### Finding the biaxial strain in the (0001) plane that gives Li2TaNbO6 (R-3) a target minimum direct gap

Target: a minimum direct gap of 4.894 eV for Li2TaNbO6 (R-3), within 0.006 eV. The biaxial strain in the (0001) plane is varied. Runs use HSE06@PBE in GPAW. Before these calculations, all structures had been relaxed with PBEsol. Runs are available only at -0.8, 0, +0.8 and +1.6 %.

The first run is at 0 %. It gives 4.931 eV. That is too high. One run does not show which way to go. A second run is made at -0.8 %. It gives 4.974 eV.

A linear estimate from the last two runs puts the target at about +0.69 %. The next run is at +0.8 %, the nearest setting. Result: 4.891 eV. This meets the target of 4.894 eV. No further runs.

Each run from the text above is listed here in the order it was done.

| strain (%) | minimum direct gap (eV) |
|---|---|
| 0 | 4.931 |
| -0.8 | 4.974 |
| 0.8 | 4.891 |